### The thickness of a film with (110) faces at which GaP (zinc blende) reaches a given band gap

The task here is to find the thickness of a film with (110) faces at which the band gap of GaP (zinc blende) comes to 1.12 eV, within 0.02 eV. We answer it by calculation with PBEsol in SIESTA. The geometry of each crystal comes from an earlier relaxation with PBE, which is a different method from the one used here. Calculations are available only at the following settings: 3.9, 7.8, 11.7 and 15.6 Å.

A first calculation at 7.8 Å yields 1.22 eV. The value is too high. Since one run alone does not show which way to go, we make a second at 15.6 Å, which gives 1.08 eV. Between the results at 7.8 Å and 15.6 Å lies the target, so we calculate next at 11.7 Å, which lies between them, and find 1.12 eV. With this result inside the tolerance, the search is complete. It took three runs.